The aim is to find the biaxial strain in the (001) plane at which the band gap of SrTi2PbO6 (P4/mmm) reaches 1.906 eV, within 0.003 eV. Calculations with PBEsol in the unnamed code are used. The available settings are limited to 0, +0.75, +1.5 and +2.25 %.

Starting at 0 %, the result is 1.915 eV. With the value of the first run too high at the extreme setting, the search can proceed in one direction only. It continues with +0.75 %, giving 1.899 eV. Settings 0 % and +0.75 % are neighbours, and their results lie on either side of the target, 1.906 eV. Neither is within tolerance, so no setting qualifies. The closest result is 1.899 eV, for +0.75 %, and a straight line between the two reaches the target at about +0.42 %.